# A target density of states near the Fermi level among films that contain platinum

Which of 13 films that contain platinum has a density of states near the Fermi level of 0.587 states/eV per atom, within 0.040 states/eV per atom? We calculate the density of states near the Fermi level candidate by candidate with PBE in CP2K.

Before the search starts, we list the mean nearest-neighbour distance of each candidate from earlier calculations.

| candidate | crystal structure | film | mean nearest-neighbour distance (Å) |
|---|---|---|---|
| NiPtRu2(110) | P4mm | 9.5 Å | 2.56 |
| NiPtW(010) | Imm2 | 7.5 Å | 2.60 |
| LaPtGe(110) | I4_1md | 7.6 Å | 2.69 |
| PdPtSi(100) | I-4m2 | 8.1 Å | 2.44 |
| NiPtGe2(100) | Pmn2_1 | 5.4 Å | 2.41 |
| Pt2W5Si5Ge3(110) | – | 12 Å, Pt at the surface | 2.61 |
| CoPtSiGe(100) | P2_1 | 8.9 Å | 2.37 |
| Sc2ZnPt(110) | Heusler | 9.3 Å | 2.74 |
| MnPt3(111) | Cu3Au type | 6.7 Å | 2.76 |
| NiPtSi2(110) | P4mm | 9.2 Å | 2.37 |
| Ti2Al7Pt6(10-10) | – | 11 Å, Ti at the surface | 2.50 |
| CoNi2PtSi2Ge2(001) | – | 9 Å, Pt at the surface | 2.37 |
| PtRh(111) | – | 9 Å, Pt at the surface | 2.68 |

Earlier results indicate that, among films that contain platinum, the density of states near the Fermi level is mostly higher when the mean nearest-neighbour distance is larger. We let this guide the search.

We begin with MnPt3(111) and find 1.040 states/eV per atom.

The result lies above the target. We move to a smaller mean nearest-neighbour distance and choose NiPtW(010) (2.60 Å), which yields 1.091 states/eV per atom.

With NiPtW(010) we move away from the target despite its mean nearest-neighbour distance. We keep searching. To lower the result, we pick NiPtGe2(100), whose mean nearest-neighbour distance is smaller at 2.41 Å. The calculation gives 0.587 states/eV per atom.

The value meets the target of 0.587 states/eV per atom within the tolerance, so this crystal is the one we want.